The task is to locate the strain along [100] under uniaxial stress at which Cd2SeS (Pm) reaches a mean nearest-neighbour distance of 2.5450 Å, with a tolerance of 0.0004 Å. Calculations were done with Stillinger-Weber in LAMMPS 22 Jul 2025. Runs are available only at -1.5, -1, -0.5 and 0 %.

Starting at -0.5 % yields 2.5476 Å. The value so far is too high. Since stretching a crystal usually moves its atoms apart, the next run moves to -1.5 %, which gives 2.5417 Å. On a linear estimate the target lies at about -0.94 %. Running at the nearest available setting, -1 %, yields 2.5448 Å. Since this is within tolerance, the search ends after three runs.

All runs described above are listed below in the order they were made.

| strain (%) | mean nearest-neighbour distance (Å) |
|---|---|
| -0.5 | 2.5476 |
| -1.5 | 2.5417 |
| -1 | 2.5448 |